At what thickness of a hydrogen-capped film with (110) faces is the band gap of SiC (zinc blende) 2.73 eV, to within 0.05 eV? We find out with PBE+D3(BJ) calculations in GPAW. The geometries are those relaxed beforehand with PBE. Runs are possible only at 4.6, 7.7, 10.8 and 13.9 Å.

Starting at 7.7 Å, the calculation returns 2.07 eV. That is too low. One run does not show which way to go, so a second run follows at 10.8 Å. It gives 1.81 eV.

Moving this way takes us away from the target. At 4.6 Å, on the opposite side, we get 2.72 eV. The result is close enough to the target of 2.73 eV. The search stops here.